Problem: from 12 crystals that contain arsenic, find a crystal with a band gap of 1.84 eV (tolerance 0.08 eV). The band gap is computed with LAK in VASP 6.6.1 for one candidate at a time. The structures used here come from an earlier relaxation with r2SCAN. The following table gives the known mean atomic mass of every candidate.

| candidate | structure | mean atomic mass (u) |
|---|---|---|
| In6As5P | Pm | 91.2 |
| GaInAs2 | P3m1 | 83.6 |
| Sc2AlGaAs4 | Amm2 | 60.8 |
| SiPbAs2 | I-42d | 96.3 |
| CdSiAsP | I2_12_12_1 | 61.6 |
| GeAs2Te2S2 | I-4m2 | 77.4 |
| Ga3SbAs2 | Cm | 80.1 |
| Ta2Nb2AsP3 | C2 | 89.4 |
| Al3In2AsP4 | R3m | 50.9 |
| NaAs3H2O9 | P-1 | 26.3 |
| Ga5InSb5As | Cm | 95.6 |
| Al2In2SbAs2P | Pm | 73.3 |

For crystals that contain arsenic, earlier results suggest that a higher mean atomic mass usually comes with a smaller band gap, so the choice follows that trend. The search begins with SiPbAs2, and the result is 0.24 eV. This is too low, so a crystal with a lower mean atomic mass is taken next: CdSiAsP, with 61.6 u. It gives 1.79 eV. The search ends here after two runs: this crystal meets the target.